Among 8 sheets that contain bismuth, a crystal with a minimum direct gap of 1.1 eV is sought, with a tolerance of 0.1 eV. Each candidate is calculated in turn, using LDA in GPAW.

The table below lists the mean nearest-neighbour distance for each candidate. The values come from earlier calculations.

```json
[
  {"candidate": "Bi2TeSe2", "form": "3 layers", "mean nearest-neighbour distance (Å)": 2.914},
  {"candidate": "InSnBiSe4", "form": "single layer", "mean nearest-neighbour distance (Å)": 2.805},
  {"candidate": "Bi3SbS6", "form": "single layer", "mean nearest-neighbour distance (Å)": 2.692},
  {"candidate": "GeBi2Te2Se2", "form": "single layer", "mean nearest-neighbour distance (Å)": 2.865},
  {"candidate": "BiSb3Se6", "form": "single layer", "mean nearest-neighbour distance (Å)": 2.782},
  {"candidate": "SnBiSbS4", "form": "single layer", "mean nearest-neighbour distance (Å)": 2.732},
  {"candidate": "BiSb3S6", "form": "single layer", "mean nearest-neighbour distance (Å)": 2.640},
  {"candidate": "BiSb3Te6", "form": "single layer", "mean nearest-neighbour distance (Å)": 2.980}
]
```

Within sheets that contain bismuth, earlier results show a trend. Those whose mean nearest-neighbour distance is larger mostly have a minimum direct gap that is smaller. This trend guides which candidate is taken next. The first candidate, GeBi2Te2Se2, gives 0.4 eV. Since the result is too low, Bi3SbS6 is chosen next for its smaller mean nearest-neighbour distance of 2.692 Å. It yields 1.1 eV. This value is within the tolerance. The search thus ends after two runs with this crystal.